# Finding the biaxial strain in its plane at which ZnPbTe2 (single layer) reaches a given band gap

Our task is to locate the biaxial strain in its plane that brings the band gap of ZnPbTe2 (single layer) to 1.27 eV, within 0.01 eV, by means of PBE calculations in GPAW 26.7.0. Runs may be carried out at -0.5, 0, +0.5 and +1 %, and at no other settings.

The calculation at 0 %, our starting point, gives 1.18 eV.

The value falls short of the target, but one run does not tell us which way to proceed. We therefore try +0.5 %, which gives 1.09 eV.

A straight line through the last two runs reaches the target at about -0.50 %. The nearest available setting is -0.5 %, which gives 1.27 eV.

This agrees with the target within the tolerance, and the search concludes.